The aim was to find the pressure at which CoSi2 (fluorite) attained a Drude plasma energy of 6.74 eV within 0.02 eV. Calculations were performed with PBEsol in the unnamed plane-wave code. Only the settings 0, 5, 10, 15 and 20 GPa were available for the calculations.

The starting point was 20 GPa, with a result of 6.82 eV. An extreme setting was used first, and its result was too high. This left settings on one side only. Of these, 10 GPa was calculated next, with a result of 6.65 eV. A linear estimate based on the last two runs gave about 15.3 GPa, and the next calculation was made at the nearest setting, 15 GPa. It gave 6.74 eV. The result was accordingly accepted as matching the target of 6.74 eV, and the search was stopped.

The runs were performed in the sequence given in the following table.

```json
[
  {"pressure (GPa)": 20, "Drude plasma energy (eV)": 6.82},
  {"pressure (GPa)": 10, "Drude plasma energy (eV)": 6.65},
  {"pressure (GPa)": 15, "Drude plasma energy (eV)": 6.74}
]
```